For HgO (zinc blende), the task is to locate the pressure that gives a shortest interatomic distance of 2.073 Å, with a tolerance of 0.010 Å. The runs are done with PBEsol in the unnamed plane-wave code. We cannot choose the setting freely, because runs are possible only at -2, -1, 0, 4.2, 9, 18, 30, 45 and 60 GPa.

The search begins at -1 GPa, where the value is 2.258 Å. Our current result is too high. We know from physics that pressure usually brings the atoms closer together. This points to 9 GPa as the next setting, and the calculation gives 2.192 Å. The linear estimate from the last two runs is about 27.0 GPa. The nearest available setting is 30 GPa, and there the value is 2.108 Å. Drawing a straight line through the last two results, we expect the target near 38.8 GPa. We run the closest available setting, 45 GPa, and obtain 2.067 Å. This result is close enough to the target of 2.073 Å, and the search stops after four runs.

The following table summarises the runs made, keeping the order in which they were done.

\begin{tabular}{lr}
\hline
pressure (GPa) & shortest distance (Å) \\
\hline
-1 & 2.258 \\
9 & 2.192 \\
30 & 2.108 \\
45 & 2.067 \\
\hline
\end{tabular}